We look for a crystal with a density of 8.83 g/cm³, within 0.20 g/cm³, among 15 crystals that contain molybdenum. Candidates are calculated one at a time with PET-OMat-S, using UPET 0.3.1. For each candidate, the mean atomic mass is already known and is given in the following table.

| candidate | mean atomic mass (u) |
|---|---|
| NbMoS3 (P2_1/m) | 57.01 |
| VMoC2 (R-3m) | 42.73 |
| ZrWMoN3 (Imm2) | 68.84 |
| LaZnTlMoO6 (F-43m) | 60.06 |
| NiMoP2 (P-3m1) | 54.15 |
| HfNbMo2C2 (P3m1) | 81.22 |
| CoIrW3Mo3 (R3) | 136.32 |
| TiAlCoMo (Pmmm) | 57.43 |
| WMo3N4 (C2/m) | 65.96 |
| Ti3Mo4 (C2/m) | 75.34 |
| ReMoO6 (P4/mmm) | 47.27 |
| Hf2MoGeO8 (Pmm2) | 54.46 |
| ZrHfTi2Mo8 (P3m1) | 94.42 |
| ZrHf2MoN4 (P2/m) | 75.02 |
| Ti3NbMoN5 (I4mm) | 40.25 |

The selection is guided by a trend seen in earlier results for crystals that contain molybdenum: a higher mean atomic mass mostly comes with a higher density.

1. The search begins with VMoC2. Its density is 7.31 g/cm³.
2. That is too low. A candidate with a higher mean atomic mass is needed, so NbMoS3 (57.01 u) comes next and gives 5.40 g/cm³.
3. The result for NbMoS3 moved away from the target, against the rule of thumb, so the mean atomic mass does not settle the matter on its own. The search continues. Since the value is too low, the next choice is ZrHfTi2Mo8, with a higher mean atomic mass of 94.42 u. The result is 8.93 g/cm³.

The result lies within the tolerance, which makes this the crystal the search set out to find.